This brief seeks the pressure that brings the lattice parameter c of PbBiSbTe4 (I-4m2) to 12.628 Å within 0.030 Å, using PET-OMat-S in UPET. The available settings are limited to 0, 1, 2, 3 and 4 GPa.

Starting at 2 GPa gives 12.428 Å. 0 GPa is chosen next because the value is too low and pressure usually shortens the lattice parameters. It gives 12.683 Å. With the target bracketed by 0 GPa and 2 GPa, the next run is at 1 GPa, which gives 12.543 Å. Neither 0 GPa nor 1 GPa, adjacent among the available settings, lands within the tolerance of the target value, though 12.628 Å lies between their results. Closest: 0 GPa, giving 12.683 Å. Interpolating linearly gives roughly 0.4 GPa.